Here is how I found the strain along [110] under uniaxial stress at which Cr3Fe3Ni2C2 (P-4m2) has a mean nearest-neighbour distance of 2.0263 Å, to within 0.0003 Å. All runs were done with PET-OMat-S in UPET. I should add that I can only run the calculations at -1.6, -0.8, 0, +0.8 and +1.6 % and at nothing in between.

To begin with I tried 0 %, which gave 2.0248 Å.

The value so far was too low, and since stretching a crystal usually moves its atoms apart, the next setting had to lie on the side that corrects this. I chose +0.8 %, which gave 2.0254 Å.

From a linear estimate based on the last two runs, the target should lie near +2.00 %, so I went to the nearest available setting, +1.6 %, and got 2.0262 Å.

Since this lies within the tolerance, the search was complete after three runs.